This section searches 10 crystals that contain silver for one whose density is 6.31 g/cm³, within 0.20 g/cm³. Each candidate is calculated in turn with PBE in VASP 6.6.1.

The following table lists the candidates and their mean atomic masses, which are already known.

| candidate | structure | mean atomic mass (u) |
|---|---|---|
| NaLi2AgSe2 | P-4m2 | 50.45 |
| K8Ag2Au2Bi3Sb | Cm | 104.45 |
| TiAg3 | P4/mmm | 92.87 |
| In3Ag5O4 | C2/m | 78.98 |
| Ta3AgW4 | Pm | 173.26 |
| AlGaAg2O4 | P-6m2 | 47.06 |
| Cu3AgRu2S6 | C2/m | 57.75 |
| Ta2Ga3Ag3 | P-4m2 | 111.83 |
| Cu2AgAuSn4 | P3m1 | 113.35 |
| SrZrAg2S4 | Cmm2 | 65.35 |

In earlier results for crystals that contain silver, a higher density is mostly found together with a higher mean atomic mass. This helps in picking the next candidate.

For the first candidate, Ta2Ga3Ag3, the calculated density is 10.86 g/cm³. The result is too high. Turning to a lower mean atomic mass, the next candidate is SrZrAg2S4 (65.35 u), which gives 4.79 g/cm³. According to a straight line through the last two results, a mean atomic mass of about 76.99 u should meet the target. The closest of the remaining crystals is In3Ag5O4, with 78.98 u, which gives 6.44 g/cm³. This crystal is the one that was looked for, and the search ends after three runs.